At which pressure does the lattice parameter c of AlB2PN2 (P-6m2) reach 18.77 Å, within 0.07 Å? LDA calculations in VASP 6.6.1 answer this. Calculations are available only at the following settings: 0, 1, 2 and 3 GPa.

A first run is made at 0 GPa. It gives 19.84 Å.

It is known that pressure usually shortens the lattice parameters. As the value is too high, the search moves to 2 GPa and obtains 18.77 Å. The result meets the target of 18.77 Å within the tolerance, so no further run is needed. The search took two runs.